**Crystals of three elements: selection of a crystal with a given basal-plane phonon-limited resistivity at 300 K**

This search concerns 11 crystals of three elements, of which one with a basal-plane phonon-limited resistivity at 300 K within 1.00 μΩ cm of 24.35 μΩ cm is to be found. Each candidate is evaluated separately in the unnamed code with r2SCAN.

Values of Drude plasma energy from earlier calculations are given for all candidates in the following table.

```
candidate          Drude plasma energy (eV)
TaNbGe (P3m1)                          4.50
SrGa3Pt (I4mm)                         5.63
ZrMoC2 (P-6m2)                         3.07
Al2NiRu (P4/mmm)                       5.01
NiTeSe (P3m1)                          4.35
TiW2N3 (P-6m2)                         4.17
Zr2HfN3 (P-3m1)                        8.24
Hf3C2N (P-3m1)                         5.47
Al3CuRu2 (P4/mmm)                      5.25
CoAuSn2 (P-3m1)                        5.92
InNi3Sn2 (P6/mmm)                      4.48
```

Among crystals of three elements, a higher Drude plasma energy has mostly been found together with a lower basal-plane phonon-limited resistivity at 300 K in earlier results, and the search is guided accordingly. The search begins with Al2NiRu, giving 8.74 μΩ cm. As the last result is too low, ZrMoC2, with a lower Drude plasma energy (3.07 eV), was calculated next and gave 39.91 μΩ cm. Joining the last two results by a straight line, the target corresponds to a Drude plasma energy of approximately 4.04 eV. The calculation for TiW2N3, the nearest remaining candidate at 4.17 eV, gave 35.90 μΩ cm. As the last result is too high, TaNbGe, with a higher Drude plasma energy (4.50 eV), was calculated next and gave 23.84 μΩ cm. With this result inside the tolerance, the search among the crystals was concluded after four runs.